Which biaxial strain in the (100) plane gives W2MoSi6 (C222) the wanted density

I looked for the biaxial strain in the (100) plane that brings the density of W2MoSi6 (C222) to 8.35 g/cm³, within 0.02 g/cm³, using PBE in GPAW and trying one setting after another. The settings open to us are 0, +0.8, +1.6 and +2.4 %, and no other values can be run.

My starting point was 0 %, and the result there was 8.56 g/cm³. The value so far was too high, and since stretching a crystal usually lowers its density, the next setting had to lie on the side that corrects this. I chose +0.8 %, which gave 8.46 g/cm³. The last two runs, joined by a straight line, point to about +1.68 %. I ran the nearest setting available, +1.6 %, which came out at 8.36 g/cm³. Since this lies within the tolerance, the search was complete after three runs.